The goal is a density of 4.691 g/cm³, within 0.020 g/cm³, for Si5Ge3Sn3C5 (R3m). The setting to adjust is the biaxial strain in the (0001) plane, and each run uses PBE in VASP. Keep in mind that calculations are possible at 0, +1.5, +3 and +4.5 % only.

The first run, at +4.5 %, gives 4.472 g/cm³. So far the result is too low, and it is known that stretching a crystal usually lowers its density. The search therefore continues with +3 % and obtains 4.584 g/cm³. A straight line through the last two runs reaches the target at about +1.6 %. The nearest available setting is +1.5 %, which gives 4.699 g/cm³. This result lies within the tolerance, and the search ends here.